Which of 12 crystals that contain potassium had a formation energy of −2.96 eV/atom, within 0.10 eV/atom? To find out, we calculated the formation energy of one candidate at a time, using r2SCAN in VASP.

The following table shows the volume per atom for each candidate, taken from earlier calculations.

```
candidate,volume per atom (Å³)
K2MgI4 (I4/mmm),42.1
KSrNbPO6 (F-43m),10.9
KAlGe (P4/nmm),25.4
K2MgF4 (I4/mmm),14.6
K2TaNbO6 (Pmm2),12.8
K2Bi4S7 (C2/c),29.3
KCdP (P4/nmm),25.8
KGaF4 (I-4m2),15.6
Rb2KBi (F-43m),43.3
KGaSO (Pmm2),20.5
CsKPtC2 (P2/m),26.9
KGaSeO (Pmm2),22.3
```

We used a trend seen in earlier results for crystals that contain potassium: those with a larger volume per atom mostly had a higher formation energy. This guided which candidate we picked. Our first calculation was for KCdP, which gave −0.47 eV/atom. The last value was too high, so we looked for a smaller volume per atom. With 12.8 Å³, K2TaNbO6 fit, and it gave −2.89 eV/atom. Its result fell within the tolerance of the target, and we ended the search after two runs.